This search looks for the biaxial strain in the (0001) plane that brings the density of states near the Fermi level of Ir (hcp) to 1.08 states/eV per atom, within 0.01 states/eV per atom, using r2SCAN in GPAW. The settings open to us are limited to -2, -1, 0, +1 and +2 %.

At 0 % the result is 1.14 states/eV per atom. Too high, with no direction known from one run. Second run at +1 %: 1.19 states/eV per atom. Following a straight line through the last two runs, about -1.2 % should hit the target. At -1 %, the nearest setting available, the result is 1.11 states/eV per atom. By a straight line through the last two points, the target lies at about -1.8 %. The run at -2 %, the closest setting available, gives 1.08 states/eV per atom. Close enough to 1.08 states/eV per atom, and the search stops here.